Target volume per atom of Al3P2N (C222) and the corresponding strain along [100] under uniaxial stress

A volume per atom of 16.54 Å³, within 0.01 Å³, was sought for Al3P2N (C222) by varying the strain along [100] under uniaxial stress. All runs were performed with MACE-MPA-0 in MACE. The settings available for the runs are limited to -2, -1, 0, +1 and +2 %.

The first run, at 0 %, gave 16.64 Å³.

Because stretching a crystal usually gives it more volume, a value that is too high indicates on which side the next setting should lie. Accordingly, -1 % was tried, with a result of 16.59 Å³.

A straight line through the last two runs reaches the target at about -2.0 %. The nearest available setting, -2 %, gave 16.54 Å³.

This meets the target of 16.54 Å³: at -2 %, 16.54 Å³ is obtained. The search required three runs.